The biaxial strain in its plane is varied until the calculated film height of InSiTe3 (single layer) comes within 0.01 Å of 3.77 Å. All runs use PET-OMat-S in UPET. No settings other than -3, -1.5, 0, +1.5 and +3 % are accessible to calculation.

The first run, at 0 %, gives 3.81 Å. Since the value is too high and its dependence on the setting is not yet known, a further run is made at +1.5 %. It gives 3.77 Å. This satisfies the tolerance. In total the search comprised two runs.